Task: among 11 crystals of two elements, find one whose mean nearest-neighbour distance is 3.40 Å, within 0.05 Å. Candidates are computed one after another. We use PET-OMat-S in UPET. For every candidate, the mean atomic mass is already known. It is listed below.

| candidate | structure | mean atomic mass (u) |
|---|---|---|
| CO2 | Fd-3m | 15 |
| Si3Sn2 | R3m | 64 |
| HgO | CsCl type | 108 |
| NdTe | rock salt | 136 |
| AlPt | R-3m | 111 |
| NbMo3 | R-3m | 95 |
| MnN | NiAs type | 34 |
| YTl3 | Cu3Au type | 176 |
| HfNi3 | R-3m | 89 |
| Ni8W | I4/mmm | 73 |
| NiSn | CsCl type | 89 |

The choice rests on earlier results for crystals of two elements. There, a higher mean atomic mass mostly comes with a larger mean nearest-neighbour distance.

We start with CO2. The result is 1.37 Å.

This is too low. So a crystal with a higher mean atomic mass comes next. That is YTl3, with a mean atomic mass of 176 u. It gives 3.38 Å.

The result meets 3.40 Å. So this crystal is the answer.